We look for the volume per atom at which MgI2 (fluorite) has a band gap of 0.69 eV, within 0.01 eV, and run PBE calculations in VASP 6.6.1 to find it. A run is possible at 33.415, 34.481, 35.317, 35.548, 36.614 and 37.681 Å³, and at no setting in between or beyond.

We start at 36.614 Å³ and obtain 0.52 eV.

Since the value is too low and one run gives no direction, the next run goes to 35.548 Å³. It returns 0.57 eV.

The last two runs, joined by a straight line, point to about 32.99 Å³. The closest available setting, 33.415 Å³, gives 0.69 eV.

That matches the target of 0.69 eV within the tolerance, and the search ends after three runs.